We want to find, among 13 crystals of space group Amm2, one whose density is 6.781 g/cm³ to within 0.100 g/cm³. Each candidate is calculated in turn with MACE-MPA-0 in MACE 0.3.16. We already know the mean atomic mass of every candidate, as the table below shows.

| candidate | mean atomic mass (u) |
|---|---|
| Ba2LaTaO6 | 69 |
| Be3CdO4 | 25 |
| Al5Rh | 40 |
| GePN3 | 29 |
| Si5Pb3 | 95 |
| VWSi3Ge | 65 |
| NaLaHf2O6 | 61 |
| AlCd2AgTe4 | 109 |
| Cu4Hg2GeSnTe8 | 117 |
| ZrTaSi4 | 64 |
| La2YAlO6 | 49 |
| TiFeBi2O6 | 62 |
| BaTi2SnO6 | 45 |

Since earlier results for crystals of space group Amm2 show that a higher mean atomic mass mostly goes with a higher density, this trend serves as a guide in the search.

1. Starting with TiFeBi2O6, we obtain 6.414 g/cm³.
2. The value lies below the target, so the next candidate should have a higher mean atomic mass. We choose VWSi3Ge (65 u) and obtain 7.992 g/cm³.
3. The value lies above the target, so the next candidate should have a lower mean atomic mass. We choose ZrTaSi4 (64 u) and obtain 6.794 g/cm³.

This crystal is the one we were looking for, found after three runs.